**Finding the biaxial strain in the (001) plane that gives B2PN (P-4m2) a target mean nearest-neighbour distance**

At which biaxial strain in the (001) plane does the mean nearest-neighbour distance of B2PN (P-4m2) come to 1.758 Å, within 0.001 Å? This was determined from LAK calculations in VASP. It should be kept in mind that calculations are possible at 0, +0.8, +1.6 and +2.4 % and at no other settings.

Starting at 0 %, the result is 1.749 Å. The value so far is too low. Since stretching a crystal usually moves its atoms apart, the next run uses +0.8 %, which gives 1.758 Å. The target of 1.758 Å is thus met within tolerance, and the search stops here.